We look for the biaxial strain in the (001) plane at which Nb3Sb (Pm-3n) has a strain normal to the plane of -0.7 %, within 0.1 %. The runs use SevenNet-l3i5 in SevenNet 0.13.0. The calculations are restricted to the settings -1.6, -0.8, +0.8 and +1.6 %.

The first run, at -0.8 %, gives 0.7 %.

The last result is too high, and a crystal that is stretched in a plane usually gets thinner across it. Accordingly, +1.6 % is tried next. It yields -1.3 %.

From the last two runs, a straight line puts the target near +0.88 %. Taking the closest setting, +0.8 %, gives -0.7 %.

The result lies within the tolerance, and the search stops here, after three runs.